The question is which biaxial strain in the (110) plane gives KLaIrO4 (I4mm) a volume per atom of 14.369 Å³, within 0.010 Å³. It is answered by calculations with SevenNet-l3i5, carried out in SevenNet. Calculations are available only at the following settings: -0.75, 0, +0.75 and +1.5 %.

The search begins at +1.5 %, which gives 14.470 Å³. It is known that stretching a crystal usually gives it more volume. With the current value too high, the next run therefore uses 0 % and returns 14.275 Å³. The last two runs, joined by a straight line, point to about +0.72 %. The nearest setting that can be used is +0.75 %, giving 14.371 Å³. That is close enough to 14.369 Å³, and no further runs are made. In total three runs were needed.

The complete record of these runs follows, arranged in the order in which they were performed.

| strain (%) | volume per atom (Å³) |
|---|---|
| 1.5 | 14.470 |
| 0 | 14.275 |
| 0.75 | 14.371 |